The goal is an effective hole mass of 1.1 mₑ, within 0.1 mₑ, found among 13 crystals that contain yttrium. The effective hole mass of each candidate is calculated in turn with WC in FLEUR. All structures had been relaxed with PBEsol before these calculations.

Here is the band gap of each candidate, from earlier calculations.

| candidate | band gap (eV) |
|---|---|
| YSc2GaN4 (Pmmm) | 0.485 |
| YSc2InN4 (R-3m) | 0.663 |
| YScN2 (P3m1) | 1.193 |
| YScAl2N4 (P4/mmm) | 0.388 |
| YAl2GaN4 (P3m1) | 1.839 |
| YScGa2N4 (R-3m) | 1.286 |
| YAlInN3 (P3m1) | 1.534 |
| LiYTe2 (R-3m) | 0.744 |
| YAlN2 (P-4m2) | 0.788 |
| YGaN2 (R3m) | 1.070 |
| YScAlN3 (Imm2) | 0.490 |
| Y2AlGaO6 (R-3) | 4.982 |
| La2YScO6 (P3m1) | 3.233 |

Earlier results for crystals that contain yttrium show that those with a larger band gap mostly have a larger effective hole mass. We use this to choose the next candidate.

The first candidate is YGaN2. Its effective hole mass comes out at 2.3 mₑ. The result is too high. We move to YScAl2N4, whose band gap is smaller at 0.388 eV, and get 0.3 mₑ. By a linear estimate, the target needs a band gap of about 0.661 eV. Among the remaining crystals, YSc2InN4 is closest at 0.663 eV. Its result is 0.4 mₑ. That is too low, so next is a crystal with a larger band gap. This is YAlN2, at 0.788 eV, and it gives 1.1 mₑ. That matches 1.1 mₑ within the tolerance, so this is our crystal.